The search looks for the pressure that brings the maximum atomic spin moment of Mn3Fe5 (Cmm2) to 2.07 μB within 0.01 μB, using PBEsol calculations in VASP 6.6.1. The available settings are 0, 3, 6, 9 and 12 GPa. Runs at other settings are not possible.

The search starts at 6 GPa with a result of 2.10 μB.
The value is too high. With only one run the direction is unknown, so the next run probes 9 GPa and gives 2.08 μB.
That is close enough to 2.07 μB, and no further runs are made.